Films that contain oxygen screened for a target electron affinity

The question is this. Which of 12 films that contain oxygen has an electron affinity of 4.7 eV, within 0.2 eV? The electron affinity is calculated for one candidate at a time, with PBE in Quantum ESPRESSO 7.5. We begin with known results. Earlier calculations provide the mean nearest-neighbour distance of each candidate, as listed below.

```
candidate,crystal structure,film,mean nearest-neighbour distance (Å)
HfAl2PbO6(11-20),P-3m1,5.2 Å,1.91
YNbO4(100),P2_1,15.6 Å,2.00
ZrTiO4(100),C2/m,15.4 Å,1.98
Ba2TiO4(001),I4/mmm,6.7 Å,2.22
GaInO3(100),C2/m,12.9 Å,1.93
BiAsO4(001),I4_1/a,5.9 Å,1.85
Li2TaNbO6(11-20),R-3,7.8 Å,1.90
BaSrZr2O6(100),I-42m,5.9 Å,2.12
ZrHfO4(010),P2_1/m,7.2 Å,2.02
NbBO4(110),I4_1/amd,4.4 Å,1.59
V2Mn2O7(110),C2/m,10.2 Å,1.79
TiSiO4(010),Cmmm,6.4 Å,1.79
```

We draw on earlier results for films that contain oxygen. In these, a larger mean nearest-neighbour distance usually comes with a smaller electron affinity. The search is guided accordingly.

The starting candidate is NbBO4(110). The value obtained is 5.4 eV. This is too high. The next candidate should have a larger mean nearest-neighbour distance. We take V2Mn2O7(110), with a mean nearest-neighbour distance of 1.79 Å. It gives 4.8 eV. This crystal meets the requirement, and the search ends.